# Adjusting biaxial strain in the (11-20) plane to reach a target band gap for Zn3BeS4 (P3m1)

Goal: a band gap of 4.62 eV for Zn3BeS4 (P3m1), within 0.02 eV, by adjusting the biaxial strain in the (11-20) plane. All runs use PBE0@PBE in GPAW. For the structures, I used the result of a relaxation with r2SCAN done before these runs. The available settings are -2, -1, 0, +1 and +2 %. I cannot run the calculation at any other value.

At 0 %, the first calculation yields 4.56 eV. The value is below the target. With a single run I cannot tell which direction raises it, so I try +2 % next and get 4.25 eV.

The last step went the wrong way, so I run at -1 %, on the other side. It gives 4.63 eV. That is within the tolerance, so the search stops here.